We look for the pressure at which YTaO4 (P-4m2) has a mean nearest-neighbour distance of 2.1057 Å, within 0.0004 Å, using revTPSS calculations in VASP 6.6.1. Calculations are available only at the following settings: 0, 3, 6 and 12 GPa.

A first calculation at 0 GPa yields 2.1086 Å.

The value so far is too high. Since pressure usually brings the atoms closer together, the next run moves to 3 GPa, which gives 2.1059 Å. This lies within the tolerance of the target, so the search ends after two runs.